The task is to find the pressure at which NbRu (P4/mmm) has a Fermi velocity of 4.75 ×10⁵ m/s, within 0.02 ×10⁵ m/s. The calculations use PBE in VASP. All calculations start from structures relaxed with PBEsol. The available settings are limited to 0, 5, 10, 15 and 20 GPa.

At 0 GPa, the first calculation gives 4.67 ×10⁵ m/s. The first run used a setting at one end of the range. Its value was too low. Only settings on one side remain. The next run uses 5 GPa. It gives 4.76 ×10⁵ m/s.

This meets the target of 4.75 ×10⁵ m/s. The search took two runs. Interpolated between the runs, the setting for exactly 4.75 ×10⁵ m/s is about 4.44 GPa.